Suppose we need Ta6CN2 (P312) with a density of 15.95 g/cm³, within 0.02 g/cm³. Which strain along [0001] under uniaxial stress achieves this? Calculations with LDA in VASP will tell. Calculations are available only at the following settings: -1.2, 0, +1.2 and +2.4 %.

At 0 %, the first result is 15.90 g/cm³.

So far the result is too low. We know that stretching a crystal usually lowers its density. Following that, the next run uses -1.2 % and yields 15.98 g/cm³. Here the search ends without success. The results for -1.2 % and 0 %, two neighbouring settings, bracket the target of 15.95 g/cm³, and neither is close enough. We report -1.2 % as the closest, with 15.98 g/cm³. A straight line between the two would reach the target at about -0.7 %.